### Tuning the mean nearest-neighbour distance of HfO2 (P4_2/nmc) by biaxial strain in the (001) plane

We look for the biaxial strain in the (001) plane that brings the mean nearest-neighbour distance of HfO2 (P4_2/nmc) to 2.0520 Å, within 0.0008 Å, calculating each setting with PBE in CP2K 2026.2. Only the settings -1.5, -1, -0.5 and 0 % are available, so the search is limited to these values.

The search opens with a run at -1.5 %, which gives 2.0363 Å. The current value is too low. From physics, stretching a crystal usually moves its atoms apart. That points us to -0.5 %, and the run gives 2.0472 Å. A linear estimate based on the last two runs gives -0.06 %. Next is 0 %, the closest available setting, with a result of 2.0524 Å. The result matches the target within the tolerance, so we stop here.